## Screening of films that contain iron with respect to surface energy

Which of 10 films that contain iron has a surface energy of 1.83 J/m², within 0.05 J/m², was determined by calculating the surface energy of the candidates one by one with PBEsol in GPAW 26.7.0. Below, the mean nearest-neighbour distance known from earlier calculations is tabulated for each of the candidates.

| candidate | crystal structure | film | mean nearest-neighbour distance (Å) |
|---|---|---|---|
| AlFeCo2(110) | Heusler | 8.0 Å | 2.388 |
| Fe2MoB4(001) | Immm | 18.8 Å | 1.937 |
| NbFeCoSi(110) | F-43m | 6.2 Å | 2.426 |
| Fe4Ni(100) | C2/m | 5.7 Å | 2.372 |
| FeCoPd(110) | I4mm | 5.8 Å | 2.421 |
| Fe3Ge(111) | Cu3Au type | 6.2 Å | 2.499 |
| FeB4(010) | Pnnm | 13.2 Å | 1.745 |
| FeCo(001) | P2/c | 3.4 Å | 2.266 |
| MnFeNiPd(110) | P4mm | 5.7 Å | 2.468 |
| FePdSi4(11-20) | R-3m | 5.6 Å | 2.298 |

Candidates were selected with the help of earlier results for films that contain iron, which show that a larger mean nearest-neighbour distance mostly coincides with a lower surface energy. The first candidate was FeCo(001), for which a surface energy of 2.84 J/m² was obtained. As the value was too high, Fe3Ge(111) was taken next because of its larger mean nearest-neighbour distance of 2.499 Å. A value of 1.86 J/m² was obtained. Since this result lies within the tolerance, the search was concluded with this crystal.